Calculations with PBEsol in the unnamed code determine the biaxial strain in the (001) plane at which Mg4CoNiIr10B4 (P4/m) has a density of 14.909 g/cm³, to within 0.030 g/cm³. Runs are available only at -3.6, -2.4, -1.2 and 0 %.

Run 1 at 0 % yields 14.456 g/cm³.

Stretching a crystal usually lowers its density. With the value too low, the next run uses −1.2 % and gives 14.688 g/cm³.

From a straight line through the two latest results, the target is expected near −2.3 %. At −2.4 %, the nearest setting available, the result is 14.911 g/cm³.

This is within tolerance. The search ends.